The question addressed was at which pressure the lattice parameter a of ZnCu2PbSe4 (I-4) attains 5.83 Å, within 0.01 Å. It was answered by PET-OMat-S calculations performed with UPET 0.3.1. For this search, computations are limited to the settings 0, 2, 4 and 6 GPa.

At 4 GPa, a value of 5.71 Å was obtained in the first run. So far the result is too low. It is known that pressure usually shortens the lattice parameters. Accordingly, 0 GPa is chosen as the next setting, and 5.83 Å is obtained. The tolerance is met, and the search is concluded with two runs in total.